# Locating a crystal with a given surface energy among films with (001) faces

Which of 13 films with (001) faces has a surface energy of 0.50 J/m², to within 0.10 J/m²? We calculate the surface energy with PET-MAD-S 1.6 in UPET 0.3.1, one candidate at a time.

From earlier calculations, the candidates have these values of mean nearest-neighbour distance:

| candidate | crystal structure | film | mean nearest-neighbour distance (Å) |
|---|---|---|---|
| PbS(001) | rock salt | 8.9 Å | 2.8924 |
| TaFeP(001) | Pnma | 13.7 Å | 2.3397 |
| Na3AsS4(001) | I-43m | 14.0 Å | 2.4326 |
| HfVGe(001) | I4/mmm | 21.6 Å | 2.6411 |
| HfC(001) | rock salt | 11.5 Å | 2.2649 |
| GaW4S8(001) | F-43m | 14.7 Å | 2.3200 |
| Fe(001) | fcc | 13.6 Å | 2.3470 |
| CaBr2(001) | Pnnm | 6.5 Å | 2.7995 |
| Li2AgSn2(001) | I4_1/amd | 5.0 Å | 2.7429 |
| MgZn(001) | C2/m | 4.6 Å | 2.7097 |
| YN(001) | rock salt | 12.3 Å | 2.3756 |
| ZrHf2C3(001) | Immm | 9.9 Å | 2.2274 |
| TiSe(001) | Pnma | 6.3 Å | 2.5682 |

For films with (001) faces, previous results suggest that the surface energy is mostly lower where the mean nearest-neighbour distance is larger. The choice is guided by this.

The first candidate is PbS(001), with a surface energy of 0.33 J/m².

The value is below the target, so we turn to a crystal with a smaller mean nearest-neighbour distance. For Li2AgSn2(001), at 2.7429 Å, the result is 0.95 J/m².

The linear estimate from the last two results places the target near a mean nearest-neighbour distance of 2.8514 Å. The closest remaining candidate is CaBr2(001), at 2.7995 Å, which yields 0.44 J/m².

Since the result lies within the tolerance, this is the crystal sought and no further candidates need checking.